### Finding the biaxial strain in the (010) plane that gives Ni4SiGe3 (P2_1/m) the mean nearest-neighbour distance we want

At what biaxial strain in the (010) plane does the mean nearest-neighbour distance of Ni4SiGe3 (P2_1/m) reach 2.285 Å, to within 0.001 Å? In this example we answer that question with LDA calculations in VASP 6.6.1. Only the following settings are available for the runs: -0.8, 0, +0.8 and +1.6 %.

Starting at 0 %, we obtain 2.289 Å.
At the moment the value is too high. It helps to recall that stretching a crystal usually moves its atoms apart. Following this, we choose −0.8 %, and the result is 2.285 Å.
This is within the tolerance, so the search ends here.